**Minimum optical phonon frequency among crystals that contain copper**

Among 14 crystals that contain copper, one with a minimum optical phonon frequency of 89.59 cm⁻¹, within 3.00 cm⁻¹, was sought. Candidates were calculated one after another with PBEsol, using the unnamed code.

Earlier calculations had given the volume per atom for each candidate, listed in the table below.

```
candidate          volume per atom (Å³)
Al3CuRu2 (P4/mmm)                 13.12
CuAu2Sn3 (P-3m1)                  21.09
AlTlCu2SeS3 (P1)                  20.59
CoCu3 (R-3m)                      11.08
CuPd2Sn3 (R-3c)                   19.33
ZrCdCu2Te4 (Aem2)                 29.25
TaCu3S4 (I-42m)                   18.16
ZnGaCuIr (I-4m2)                  13.14
Ta2CuW (P4/mmm)                   15.65
CdCu2SiTe3Se (Cm)                 25.86
Cu2SnSb (P-6m2)                   18.61
TiCuAg (P3m1)                     14.92
NbCu2Pt (P4/mmm)                  14.12
Cu2AgPSe4 (I-42m)                 21.20
```

For crystals that contain copper, earlier results indicated that the minimum optical phonon frequency was mostly lower where the volume per atom was larger. This rule guided the search.

First, TiCuAg was taken, giving a minimum optical phonon frequency of 75.09 cm⁻¹. Too low. The search moved to a smaller volume per atom and chose Al3CuRu2, at 13.12 Å³, which gave 118.11 cm⁻¹. A linear estimate from the last two results placed the target near a volume per atom of 14.31 Å³. The closest candidate left was NbCu2Pt, with 14.12 Å³, which gave 82.07 cm⁻¹. The result was too low, so a crystal with a smaller volume per atom was taken next: ZnGaCuIr, whose volume per atom is 13.14 Å³. It gave 90.95 cm⁻¹. The crystal therefore met the requirement, and the search stopped here.